The aim is to find, among 13 crystals of space group Cm, one with an effective hole mass of 0.33 mₑ (tolerance 0.05 mₑ). Each candidate is calculated in turn with PBE+D3(BJ) in GPAW 26.7.0.

The table lists the band gap of each candidate, taken from earlier calculations.

```
candidate	band gap (eV)
Bi4TeSe2S3	0.429
Si2Se3S	1.675
Ta2BiPS4O4	2.117
WMo3S8	0.783
Ga5In3TeSe7	0.480
Bi2IBr	0.401
Al3In3Se4S2	1.119
Ga6Te4SeS	0.820
GaIn3Se3S	0.514
W4Se7S	0.840
MgCdBr2Cl2	3.358
WMo4S10	0.778
Ga8Te3Se3S2	0.650
```

Among crystals of space group Cm, a larger band gap has mostly gone with a larger effective hole mass in earlier results. The choice follows this. First up is Ga5In3TeSe7: 0.16 mₑ. Since the value is too low, we pick Ga6Te4SeS with its larger band gap (0.820 eV) and obtain 0.35 mₑ. That is within tolerance. This crystal is the one looked for, and the search ends.